Looking for the pressure that puts the lattice parameter c of Sn2Se3S (P-3m1) at 23.77 Å to within 0.04 Å, using PBE+D3(BJ) calculations in GPAW. The available settings are limited to 0, 0.5, 1 and 1.5 GPa, and the answer must be sought among these.

Run 1 at 1.5 GPa gives 23.03 Å. With the value too low and knowing that pressure usually shortens the lattice parameters, we step over to 0.5 GPa. That run gives 23.48 Å. Going by a linear estimate, about -0.14 GPa. The nearest setting is 0 GPa, giving 23.77 Å. This falls within the tolerance of the target, and the search ends after three runs.